Among 12 crystals of four elements, which one has a mean nearest-neighbour distance of 2.3603 Å, within 0.0200 Å? We calculate the mean nearest-neighbour distance one candidate at a time with PET-OMat-S in UPET. Here is the mean atomic mass for each candidate, known before we start:

| candidate | structure | mean atomic mass (u) |
|---|---|---|
| CeFeRuP2 | I-4m2 | 71.80 |
| VCuBr2F | P2/m | 58.66 |
| Ca2TiRuO6 | P4/mmm | 32.51 |
| Cd4TeSeS2 | P-4m2 | 90.04 |
| Sr2CrReO6 | Fm-3m | 50.94 |
| ZrTiTa2Si4 | Pmm2 | 76.67 |
| Zn3HgTe3S | P3m1 | 101.45 |
| ZrHfCo4Si4 | C2/m | 61.78 |
| CaZrPd4P4 | C2/m | 68.09 |
| CrFeNi2P2 | P-62m | 47.86 |
| CaZn2BiAs | P3m1 | 90.95 |
| TaAlPb2O6 | Pmm2 | 71.83 |

What guides the choice is a trend in earlier results for crystals of four elements: where the mean atomic mass is higher, the mean nearest-neighbour distance is mostly larger too. The first calculation is for CaZn2BiAs, and the result is 2.7267 Å. We're above the target, so we pick VCuBr2F, whose mean atomic mass of 58.66 u is lower. That gives 2.3596 Å. That settles it: this crystal is the one we were looking for.